# Searching crystals that contain strontium for a crystal with a chosen formation energy

One of 13 crystals that contain strontium is wanted with a formation energy of -1.787 eV/atom, within 0.100 eV/atom. Candidates are calculated one at a time with MACE-MPA-0, using MACE 0.3.16.

The table below gathers the volume per atom of each candidate, taken from earlier calculations.

```
candidate,structure,volume per atom (Å³)
Sr2Mg3InAg2,I4mm,26.5
SrPd2As2,I4/mmm,20.3
SrHgO2,Pnma,16.5
SrPd4Pt,Cmmm,19.2
SrSc2TiO6,R32,13.0
BaSrZrTiO6,I-4,13.8
Sr4ZrHfTi2O12,I4/mmm,13.4
SrRu2PbO6,Amm2,12.7
SrBiO3,P2_1/c,16.0
Sr2TiRuO6,I4/m,12.5
SrZr2PbO6,I4mm,15.1
Sr2Mg3As2O2,I4/mmm,18.6
Sr3Pt2O7,C2/m,14.0
```

Earlier results for crystals that contain strontium offer a useful guide: among them, a larger volume per atom mostly goes with a higher formation energy. That pattern shapes the choice of which candidate to try.

The search starts with SrSc2TiO6, which gives -3.220 eV/atom. The value lies below the target. A larger volume per atom is needed, and Sr2Mg3As2O2, with 18.6 Å³, gives -1.728 eV/atom. That is within the tolerance, so this crystal is the one the search was looking for, found after two runs.